Which of these 11 point defects in crystals that contain scandium reaches a maximum gap near the Fermi level of 0.36 eV, within 0.04 eV? Candidates are calculated singly with rev-vdW-DF2 in VASP 6.6.1.

From earlier calculations, the candidates have the following values of distance to the site's neighbours.

```
candidate    crystal structure                      defect  mean distance to neighbours (Å)
Sc2Ge2S5                 P-3m1  Mg-doped, cell of 36 atoms                            2.723
ScGe2SbTe5                P3m1                    12.5% Tl                            3.155
Sc2Ge2Te5                P-3m1  Hg-doped, cell of 36 atoms                            3.338
ScAlSe3                   P3m1  Cd-doped, cell of 35 atoms                            2.638
ScGe2SbSe5                P3m1                    12.5% Ga                            2.834
ScGeBiTe4                  R3m  Ti-doped, cell of 28 atoms                            2.876
ScHO2                   Cmc2_1                       25% N                            1.040
Sc4GeTe7                 P-3m1  As-doped, cell of 36 atoms                            2.831
Sc2GeSb2Se7              P-3m1                     4.76% I                            3.214
ScSnSbTe4                  R3m   I-doped, cell of 28 atoms                            3.268
ScGeSbTe4                  R3m  Li-doped, cell of 28 atoms                            2.929
```

Earlier results for point defects in crystals that contain scandium show that a larger distance to the site's neighbours mostly goes with a smaller maximum gap near the Fermi level. This guides the choice.

The search begins with Sc2GeSb2Se7 with 4.76% I, giving 0.57 eV. This is too high, so a crystal with a larger distance to the site's neighbours comes next: Hg-doped Sc2Ge2Te5, with a distance to the site's neighbours of 3.338 Å. It gives 0.29 eV. Since the value is too low, I-doped ScSnSbTe4 follows, its distance to the site's neighbours being smaller at 3.268 Å. It yields 0.36 eV. This is the crystal sought, found after three runs.